A crystal with a minimum direct gap of 0.271 eV within 0.060 eV is sought among 11 crystals that contain gallium. The calculations, performed one candidate at a time, employ rev-vdW-DF2 in VASP.

Known values of mean atomic mass for the candidates are given below.

| candidate | structure | mean atomic mass (u) |
|---|---|---|
| AlGa4InN6 | P3m1 | 42.1 |
| GaBN2 | Aem2 | 27.1 |
| GaInTeSe | R3m | 97.8 |
| GaIn3Se2S2 | R3m | 79.5 |
| GaBAsN | Amm2 | 42.4 |
| Ga3SbTe4Se2 | Pm | 99.9 |
| Ga2SeS | R3m | 62.6 |
| YGa4InN6 | P3m1 | 47.2 |
| GaB3N4 | C2/m | 19.8 |
| GaGe2SbS5 | P3m1 | 55.2 |
| GaAsP2Te6 | P2_1 | 97.2 |

Within crystals that contain gallium, a higher mean atomic mass has mostly been found together with a smaller minimum direct gap in previous results, and this observation informs which candidate is examined next. For the first candidate, YGa4InN6, the calculation yields 0.707 eV. This result is too high, so a crystal with a higher mean atomic mass is chosen next: GaGe2SbS5, with a mean atomic mass of 55.2 u. It gives 0.540 eV. A straight line through the last two results places the target at a mean atomic mass of about 68.1 u. Among the remaining candidates, Ga2SeS (62.6 u) comes closest and gives 1.042 eV. The result for Ga2SeS moved away from the target, contrary to the rule of thumb, indicating that the mean atomic mass is not the only factor. The search continues. With the result too high, GaIn3Se2S2 is selected for its higher mean atomic mass (79.5 u). Its calculated value is 0.329 eV. This crystal is therefore the one sought, and the search ends after four runs.